The goal is a crystal with a minimum direct gap of 1.632 eV, within 0.100 eV. The candidates are 10 crystals that contain caesium. We compute them one after another with PBEsol in CP2K. The geometries come from an earlier relaxation with PBE. The table below lists the known mean atomic mass of each candidate.

```
candidate,structure,mean atomic mass (u)
Cs2LiYCl6,Fm-3m,57.44
Cs2Se3,Cmc2_1,100.55
CsLuTi2O6,Amm2,49.96
Cs2InTlF6,Fm-3m,69.90
CsMgCl3,P6_3/mmc,52.71
CsH,CsCl type,66.96
Cs2CdSnI6,P4/m,125.83
Cs2Pb2Br3Cl3,P-4m2,102.63
CsRbAu6S4,Cm,127.37
Cs3NbO8,I-42m,51.64
```

Among crystals that contain caesium, those with a higher mean atomic mass mostly have a smaller minimum direct gap, according to earlier results. The search uses this trend.

We start with CsH, which gives 2.503 eV. This exceeds the target. The next candidate has a higher mean atomic mass. We choose Cs2InTlF6, with 69.90 u, which yields 4.410 eV. The result for Cs2InTlF6 moved away from the target, against the rule of thumb. The mean atomic mass is therefore not the only factor. The search continues. Since the value is above the target, we try CsRbAu6S4, with a higher mean atomic mass of 127.37 u. This gives 1.468 eV. A linear estimate from the last two results suggests a mean atomic mass near 124.17 u. The closest remaining candidate is Cs2CdSnI6, with 125.83 u. Its result is 1.448 eV. Contrary to the trend, Cs2CdSnI6 takes us further from the target. This shows that the mean atomic mass does not decide everything. We continue. Since the value is below the target, we try Cs2Pb2Br3Cl3, with a lower mean atomic mass of 102.63 u. This gives 1.696 eV. With this result inside the tolerance, the search identifies this crystal and stops.